## Finding the pressure that gives Zr (hcp) a chosen mean nearest-neighbour distance

At what pressure does the mean nearest-neighbour distance of Zr (hcp) come to 3.15 Å, give or take 0.01 Å? This search answers the question with EAM calculations run in LAMMPS. Runs are available at 0, 2, 4 and 8 GPa and at no other settings.

At 0 GPa, the starting point, the calculation yields 3.19 Å. The value obtained so far is too high. Since pressure usually brings the atoms closer together, the next run uses 2 GPa, which gives 3.17 Å. Drawing a straight line through the last two points puts the target near 4.0 GPa. We run the closest available setting, 4 GPa, and obtain 3.15 Å. That is within the tolerance, and the search stops here, after three runs in total.